Setting the mean nearest-neighbour distance of Al10Ni3Rh2 (P4/mmm) by varying the biaxial strain in the (001) plane

At which biaxial strain in the (001) plane does the mean nearest-neighbour distance of Al10Ni3Rh2 (P4/mmm) reach 2.5143 Å, within 0.0030 Å? Runs with PBE in VASP 6.6.1 answer this. The available settings are 0, +1.5, +3 and +4.5 %. No other setting can be run.

The search begins at 0 %, with a result of 2.4970 Å.

It is known that stretching a crystal usually moves its atoms apart. Because the current value is too low, the next run used +3 % and obtained 2.5348 Å.

By a straight line through the last two runs, the target lies at about +1.4 %. Taking the nearest setting, +1.5 %, the result is 2.5147 Å.

This is within the tolerance. The search is complete after three runs.